Calculations with PET-OMat-S in UPET are used to find which of 10 crystals of space group Cmmm reaches a maximum zone-centre phonon frequency without LO shift of 148 cm⁻¹, within 20 cm⁻¹. We go through the candidates one by one. For every candidate, the volume per atom is already known from earlier calculations. Here they are.

| candidate | volume per atom (Å³) |
|---|---|
| YFe2ReSi2 | 14.9 |
| Si3SnO8 | 9.1 |
| InMoO4 | 12.5 |
| Cd3SnSe4 | 24.7 |
| MnFe6Pt | 12.1 |
| Y2MgNiAg | 22.5 |
| VMoSi2 | 13.7 |
| TaMo | 16.9 |
| Mg4Ni3Ag | 15.1 |
| NiAg3 | 16.0 |

A trend from earlier results guides the choice. Among crystals of space group Cmmm, those whose volume per atom is larger mostly have a maximum zone-centre phonon frequency without LO shift that is lower. Our first calculation is for YFe2ReSi2. The maximum zone-centre phonon frequency without LO shift is 448 cm⁻¹. Too high. To bring the value down, we move to a larger volume per atom. The next candidate is Y2MgNiAg with 22.5 Å³, and it gives 207 cm⁻¹. The last two results define a straight line. It reaches the target at a volume per atom of roughly 24.4 Å³, so we take Cd3SnSe4, with 24.7 Å³. The result is 137 cm⁻¹. The result lies within the tolerance, so we have found the crystal we wanted after three runs.